**Screening crystals that contain hafnium for a target Debye temperature**

Calculations with SevenNet-0 in SevenNet were run on one candidate at a time to find which of 15 crystals that contain hafnium had a Debye temperature of 205.5 K, within 10.0 K. The table below gives the known mean atomic mass of each candidate.

```
candidate            mean atomic mass (u)
HfSiSn2O8 (Pmmm)                     47.7
Hf2TiSnC2O2 (Pm)                     72.4
Hf3Co3Si2Ge (P-62m)                  93.5
ZrHf3Mo2N6 (R3)                      75.2
Hf2Sn2SeS7 (Cm)                      74.8
ZrHfCo4Si4 (Cmmm)                    61.8
ZrHfGe2O8 (C222)                     45.2
ZrHfGe2O8 (C2/m)                     45.2
ZrHfS3O (Amm2)                       63.6
HfCo2Si4Ge (Pm)                      60.2
Lu2Hf2O7 (Fd-3m)                     74.4
HfCrC2 (R-3m)                        63.6
MgHfCdGeO6 (R3)                      48.4
ZrHfMoN3 (P3m1)                      67.9
BaSrHfNbO6 (Pmmm)                    59.2
```

Earlier results for crystals that contain hafnium showed that those with a higher mean atomic mass mostly had a lower Debye temperature. This guided the choice of candidates. Starting with Hf2TiSnC2O2, the result was 279.7 K. The value was too high. The search moved to a higher mean atomic mass with Hf2Sn2SeS7 (74.8 u), which gave 210.7 K. This crystal was within the tolerance of the target, and the search ended after two runs.